Using VASP 6.6.1 and r2SCAN, we search for the biaxial strain in the (111) plane at which Sr (bcc) reaches a density of states near the Fermi level of 1.595 states/eV per atom within 0.001 states/eV per atom. Calculations are available only at the following settings: -1.5, -0.75, 0, +0.75 and +1.5 %.

The first run, at 0 %, gives 1.563 states/eV per atom. Because the result is too low and one run gives no direction, we add a run at +1.5 %, which yields 1.595 states/eV per atom. Here the result meets the target within the tolerance, and the search is complete after two runs.